Which of 12 crystals of four elements has a minimum optical phonon frequency of 81 cm⁻¹, within 4 cm⁻¹? The minimum optical phonon frequency is calculated with PET-OMat-S+D3(BJ) in UPET for one candidate at a time.

For each candidate, the volume per atom is known from earlier calculations and is given below.

```
candidate   structure  volume per atom (Å³)
HfPt2Se5S          Cm                  21.4
YScIn2N4          R3m                  12.7
GeSnSe2S2          Pm                  22.6
In4TeSeS2        P3m1                  29.0
V2Sn2SeS7        P3m1                  20.1
AlGaInSb3          Cm                  30.9
AlGa3In2N6       P31m                  12.6
Cs2CaZnBr6      Fm-3m                  33.0
ZrVSnS6          P3m1                  20.4
Al2InBP4           Pm                  18.8
Zn4TeSe2S          Pm                  23.1
ZrTiCo2As2      P-4m2                  15.1
```

For crystals of four elements, earlier results indicate that the volume per atom and the minimum optical phonon frequency mostly move in opposite directions: a larger volume per atom tends to accompany a smaller value of minimum optical phonon frequency. The choice of candidates follows this. The calculation for ZrTiCo2As2, taken first, yields 147 cm⁻¹. Because the result is too high, Zn4TeSe2S is calculated next. Its volume per atom of 23.1 Å³ is larger, and it yields 39 cm⁻¹. A straight line through the last two results places the target at a volume per atom of about 20.0 Å³. Of the remaining candidates, V2Sn2SeS7 comes closest with 20.1 Å³, and it gives 20 cm⁻¹. Against the rule of thumb, the result for V2Sn2SeS7 lies further from the target. The volume per atom alone does not determine the outcome, so the search proceeds. Because the result is too low, Al2InBP4 is calculated next. Its volume per atom of 18.8 Å³ is smaller, and it yields 81 cm⁻¹. This crystal matches the target 81 cm⁻¹, so the search stops here after four runs.